We look for the strain along [100] under uniaxial stress at which Y2TaNbO8 (C2) has a transverse strain of 0.4 %, within 0.1 %. The runs use MACE-MPA-0 in MACE 0.3.16. Runs can be carried out at -2.4, -1.2, +1.2 and +2.4 % and at no other setting.

The first run, at -2.4 %, gives 0.8 %. The current result is too high. It is known that a crystal that is stretched in one direction usually shrinks across it. The search therefore moves to -1.2 %, which yields 0.4 %. This meets the target 0.4 % within the tolerance. The search ends, having taken two runs.